Selection of crystals of space group R-3m by volume per atom

For 11 crystals of space group R-3m, the volume per atom is calculated successively with PBE in the unnamed code until one is found with a value of 7.5 Å³, within 0.9 Å³. The table below gives the mean atomic mass, known in advance, for every candidate.

```
candidate	mean atomic mass (u)
Mg5SiN2	22.20
CaPb2	151.49
HfB3N	44.99
Hf4N2O	108.28
Li3H8	2.63
W2B5	60.25
MgCd3Se4	84.68
Al4Ga3	45.30
Cd3O	88.31
Sn2Te3O	106.04
CoSn	88.82
```

Prior results for crystals of space group R-3m suggest that the volume per atom is mostly larger where the mean atomic mass is higher, and the search makes use of this relation.

The initial candidate, Hf4N2O, gives a value of 13.5 Å³. Because this value is above the target, the next calculation concerns MgCd3Se4, whose mean atomic mass is lower, at 84.68 u. It returns 21.8 Å³. For MgCd3Se4, the result moved away from the target in spite of the rule of thumb. Evidently the mean atomic mass is not all that matters, and further candidates are considered. Since the value exceeds the target, the search turns to a crystal with a lower mean atomic mass, namely Mg5SiN2 (22.20 u). The result is 18.1 Å³. Since the value exceeds the target, the search turns to a crystal with a lower mean atomic mass, namely Li3H8 (2.63 u). The result is 7.0 Å³. With this value the search is complete, as this crystal meets the requirement.